Which of 12 crystals of space group P-3m1 has a formation energy of −2.457 eV/atom, within 0.100 eV/atom? The formation energy is calculated with PBEsol in the unnamed code, one candidate at a time.

The volume per atom of each candidate is known from earlier calculations:

| candidate | volume per atom (Å³) |
|---|---|
| Hf2TiO6 | 10.17 |
| LaCeCu2Sn2 | 23.13 |
| Sr2VGeO6 | 12.54 |
| AlIn2Sb3 | 25.99 |
| Sn3SeS2 | 24.53 |
| ZrTi2N3 | 10.13 |
| Ca2CdO3 | 13.27 |
| LaAl2Ga2 | 22.32 |
| ScAlInN3 | 10.68 |
| Ti2Nb4C3 | 13.42 |
| Ca2Zn5Ni5 | 14.66 |
| Al3Ag | 16.27 |

Earlier results for crystals of space group P-3m1 show that a larger volume per atom mostly goes with a higher formation energy. This guides the choice among the candidates.

1. The search starts with Al3Ag, whose formation energy comes out as −0.019 eV/atom.
2. Since the value is too high, the search moves to a smaller volume per atom: Hf2TiO6 (10.17 Å³), giving −3.272 eV/atom.
3. The last two results, joined by a straight line, reach the target at a volume per atom of about 11.70 Å³. Of the remaining crystals, Sr2VGeO6 with 12.54 Å³ is closest. It gives −2.392 eV/atom.

With the result inside the tolerance of the target, this crystal is the one sought. The search took three runs.